Biaxial strain in the (11-20) plane required for a given band gap of Si (P6_3/mmc)

At what biaxial strain in the (11-20) plane does Si (P6_3/mmc) have a band gap of 0.30 eV, within 0.01 eV? Calculations with PBEsol in SIESTA answer this. The data cover the settings 0, +1, +2 and +3 % and no others.

At 0 %, the starting point, the result is 0.47 eV. Too high a value at the very first setting, which lies at one end of the range, leaves settings on one side only. Of these, +1 % is tried next and gives 0.39 eV. The last two runs, joined by a straight line, point to roughly +2.1 %. +2 % is the closest setting available and yields 0.31 eV. After three runs, the setting +2 % meets the target of 0.30 eV with a result of 0.31 eV.